Screening of crystals that contain aluminium by mean nearest-neighbour distance

Among 13 crystals that contain aluminium, a crystal with a mean nearest-neighbour distance of 2.022 Å, to within 0.020 Å, was sought. Candidates were calculated one after another with r2SCAN, using VASP.

The following table gives the mean atomic mass of each candidate, which was known before the search began.

| candidate | mean atomic mass (u) |
|---|---|
| YAl4Ni3 (Im-3m) | 47 |
| TaAl6W (P4/mmm) | 66 |
| Sc3Al2InN6 (Pmm2) | 32 |
| AlGaIn2Te3Se (Immm) | 99 |
| Al3InSb2AsP (Pmm2) | 68 |
| Al3GaSb3P (R3m) | 68 |
| MgAl3Si8 (R-3m) | 27 |
| AlCu2Ag (F-43m) | 65 |
| AlIn4As4P (Cm) | 82 |
| AlCo2Si2 (P-3m1) | 40 |
| AlIn2Ni3 (P-3m1) | 72 |
| Al3Cu (Cu3Au type) | 36 |
| Al2B6AsP7 (P3m1) | 26 |

In earlier results for crystals that contain aluminium, crystals whose mean atomic mass was higher mostly also had a larger mean nearest-neighbour distance. Candidates were chosen with this in mind.

AlIn2Ni3 was calculated first, and its mean nearest-neighbour distance was found to be 2.577 Å. As the value exceeded the target, the next candidate was Al2B6AsP7, whose mean atomic mass was lower at 26 u. The result was 2.034 Å. The value agreed with the target of 2.022 Å, so this crystal was taken as the one sought.